The question here concerns FeNiPdPt (Pmmm): what biaxial strain in the (010) plane brings its in-plane stress to 3.5 GPa, give or take 0.4 GPa? Calculations with PET-OMat-S, carried out in UPET 0.3.1, provide the answer. Runs can be made at -2.4, -1.2, +1.2 and +2.4 %, but not at values in between or beyond these.

We begin at +1.2 %, where the calculation yields 2.5 GPa. The result up to this point is too low. It is known that more stretching needs more tensile stress, so the setting has to be shifted accordingly, and with +2.4 % the calculation gives 4.7 GPa. Between the neighbouring settings +1.2 % and +2.4 % the result passes the target of 3.5 GPa, but neither of them lands within the tolerance. The search therefore stops here, with +1.2 % as the closest setting at 2.5 GPa. Drawing a straight line between the two results, one would expect to hit the target at about +1.7 %.